# HfTiO4 (P2/c): biaxial strain in the (001) plane needed for a given density

Target: a density of 6.93 g/cm³ (within 0.01 g/cm³) for HfTiO4 (P2/c). The biaxial strain in the (001) plane is varied and each setting is calculated with PBE in the unnamed code. The entries for this crystal cover -0.8, 0, +0.8 and +1.6 % and no other settings.

Starting at +0.8 %, the run gives 6.99 g/cm³.

The value so far is too high. Since stretching a crystal usually lowers its density, the next run uses +1.6 %, which gives 6.93 g/cm³.

With this run the target of 6.93 g/cm³ is reached within the tolerance, after two runs in all.